For Mg3ZnO4 (C2/m), the biaxial strain in the (001) plane is sought at which the density equals 4.21 g/cm³ within a tolerance of 0.01 g/cm³. The calculations use PET-OMat-S in UPET. At settings other than 0, +0.5, +1 and +1.5 %, no runs could be done.

The calculation at +1 % serves as a starting point and gives 4.24 g/cm³.

The current result is too high, and stretching a crystal usually lowers its density. This fixes the side on which the next setting is chosen. At +1.5 % the calculation gives 4.21 g/cm³. This lies within the tolerance, and the search ends after two runs.